Which thickness of a film with (11-20) faces gives ZnBeO2 (P3m1) an ionisation energy of 7.102 eV, within 0.010 eV? Runs with HSE06 in VASP settle this. Before these calculations, the structures were relaxed with PBE. The runs are restricted to 4.5, 5.9, 7.4 and 8.9 Å, and no other settings are available.

The first run, at 5.9 Å, gives 7.297 eV. This is too high, and one run does not show which way to go, so a second run is made at 7.4 Å. It gives 7.151 eV. The last step went the right way but not far enough, so we go on to 8.9 Å. It gives 7.106 eV. The result agrees with the target of 7.102 eV within the tolerance, so no further runs are needed.